Using PBE in Quantum ESPRESSO 7.5, I searched for the biaxial strain in the (10-10) plane at which GeSn2C (R3m) has a density of 5.941 g/cm³, within 0.005 g/cm³. Settings other than -1.5, -1, -0.5 and 0 % could not be run, so only those values are covered.

First try: 0 %, which gives 5.835 g/cm³. Given that stretching a crystal usually lowers its density and that the result is too low, -0.5 % is next. That run returned 5.870 g/cm³. From a linear estimate through the last two runs, the target should be near -1.51 %. The closest available setting, -1.5 %, gives 5.941 g/cm³. That is within tolerance of the target, so the search stops here.